### Screening films that contain gallium by ionisation energy

Which of 10 films that contain gallium has an ionisation energy of 5.87 eV, within 0.04 eV? The ionisation energy is calculated with PBEsol in the unnamed plane-wave code, one candidate at a time. Earlier calculations give the band gap of each candidate:

```
candidate          crystal structure                   film  band gap (eV)
Ga3Sb2As(110)                 Cmc2_1                  4.1 Å            1.5
Al2GaAs2P(11-20)                P3m1                  4.0 Å            1.8
Ga5InP6(010)                      Cm                 17.5 Å            0.9
AlGa2N3(100)                    Imm2                  4.7 Å            1.4
AlGa3P2N2(010)                    Cm                  8.8 Å            1.3
Ga10Hg5Se6S4(010)                  –  9 Å, S at the surface            0.9
AlGaO3(010)                       Cc                 11.2 Å            3.0
ScAlGaN3(11-20)                 P3m1                  4.8 Å            1.4
GaCuO2(11-20)                   R-3m                  5.9 Å            0.7
GaIn2As3(11-20)                 P3m1                  6.3 Å            0.3
```

Among films that contain gallium, a larger band gap has mostly gone with a higher ionisation energy in earlier results. The choice follows this trend.

First: AlGaO3(010). Result: 7.16 eV. That is too high, so the next candidate has a smaller band gap: AlGa2N3(100), at 1.4 eV. It gives 5.48 eV. A linear estimate from the last two results gives a band gap of about 1.8 eV. The closest remaining candidate is Al2GaAs2P(11-20), with 1.8 eV. It gives 5.62 eV. After three runs, no match has been found. The results and the guiding rule place the band gap of the wanted crystal between 1.8 eV and 3.0 eV, but no untried candidate lies in that interval. The nearest value came from Al2GaAs2P(11-20): 5.62 eV.